# Which pressure gives LaAgO2 (P6_3/mmc) the wanted band gap

At which pressure does the band gap of LaAgO2 (P6_3/mmc) reach 2.993 eV, within 0.020 eV? We answer this with BLYP calculations in the unnamed plane-wave code. Runs are restricted to 0, 5, 10 and 20 GPa, and no other settings can be requested.

The first run, at 0 GPa, gives 2.832 eV. 10 GPa is tried next and gives 3.117 eV. It was the only direction left, because the first run used an extreme setting and its value was too low. A straight line through the two latest runs hits the target near 5.6 GPa, so the next run is at 5 GPa. It gives 3.003 eV. This matches the target of 2.993 eV within tolerance. The search stops after three runs.